## Finding the thickness of a film with (101) faces that gives Mg4SiGe (P4/mmm) a chosen ionisation energy

We look for the thickness of a film with (101) faces at which Mg4SiGe (P4/mmm) has an ionisation energy of 3.678 eV. A result within 0.010 eV of this counts as a match. All runs use LDA in VASP. To answer this, we work with a short list of settings: 3.6, 7.2, 10.9 and 14.5 Å. No other settings can be used for the runs.

To start, we run the calculation at 10.9 Å. It gives 3.479 eV. This is too low. From one run alone we cannot tell which way to move, so a second run is made at 14.5 Å. It gives 3.448 eV. The value got worse, which means we went in the wrong direction. We next run at 7.2 Å, on the opposite side, and get 3.549 eV. That step helped, but the target is still ahead. We continue in the same direction to 3.6 Å, which gives 3.683 eV. This is close enough to the target of 3.678 eV, so the search ends after four runs.